The task is to find, among 13 crystals that contain germanium, a crystal whose mean nearest-neighbour distance is 2.07 Å within 0.04 Å. I run PBE in the unnamed code for one candidate after another.

The mean atomic mass of each candidate is already known and listed below.

```
candidate,structure,mean atomic mass (u)
SiGe4C3,Pmm2,44.33
HfFe5Ge2Sn2,Cm,84.04
TiGeO4,P2_1/c,30.75
SiGe3Sn2,P3m1,80.57
La2Ge,P6_3/mmc,116.82
SiGe11,Cm,68.92
ZrHfTi2Si3Ge,Pm,65.29
TiSiGe2,P-4m2,55.30
SiGe3,P3m1,61.49
LuNbSiGeO8,I-4m2,41.38
Ga3Ge2,R-3m,70.89
Fe7Ge4,P-6m2,61.95
SiGe2Pb,R3m,95.14
```

Earlier results for crystals that contain germanium show that those with a higher mean atomic mass mostly have a larger mean nearest-neighbour distance. I use this to choose the next candidate.

1. I start with SiGe11. The calculation gives 2.47 Å.
2. The result is above the target. I therefore choose SiGe4C3, with a lower mean atomic mass of 44.33 u, and get 2.07 Å.

This is the crystal I was after, which ends the search.